For BaSrHfTiO6 (P4/nmm), the aim is a volume per atom of 12.74 Å³, within 0.02 Å³. The biaxial strain in the (001) plane is varied, and each setting is calculated with PBEsol in the unnamed code. The accessible settings are limited to -2.25, -1.5, -0.75 and 0 %.

Starting at 0 %, the calculation returns 13.18 Å³. So far the value is too high. The relevant fact is that stretching a crystal usually gives it more volume. Accordingly, −0.75 % is tried next. Its result is 13.04 Å³.

Drawing a straight line through the two latest points places the target near −2.36 %. The run is made at −2.25 %, the nearest available setting, and gives 12.75 Å³. This result is within the tolerance. No further run is needed.

All runs discussed so far are collected in the following table, in the order of their execution.

```
strain (%),volume per atom (Å³)
0,13.18
-0.75,13.04
-2.25,12.75
```